Out of 9 crystals of space group P2/m, we want the one with a minimum direct gap of 0.759 eV, within 0.060 eV. Calculations use LDA in Quantum ESPRESSO and treat one candidate at a time. The table below lists the formation energy for each candidate, taken from earlier calculations.

```
candidate  formation energy (eV/atom)
Mg4CdHgO6                       -2.26
Sc2AlInN4                       -1.46
CuSbBr4                         -0.71
YScIn2N4                        -1.09
CuSbI4                          -0.53
YScAl2N4                        -1.73
Mg4ZnCdO6                       -2.48
YAlIn2N4                        -0.78
CuSbCl4                         -0.82
```

What we know from crystals of space group P2/m is that a higher formation energy tends to come with a smaller minimum direct gap. The choice of candidates follows from this. The first calculation, for YScIn2N4, gives 2.170 eV. That is too high, so the next candidate has a higher formation energy: CuSbI4, with -0.53 eV/atom. It gives 0.446 eV. From the last two results, a linear estimate gives a formation energy of about -0.63 eV/atom. Among the crystals not yet calculated, CuSbBr4 is closest with -0.71 eV/atom. Its result is 0.792 eV. The search ends here, since this is the crystal we wanted.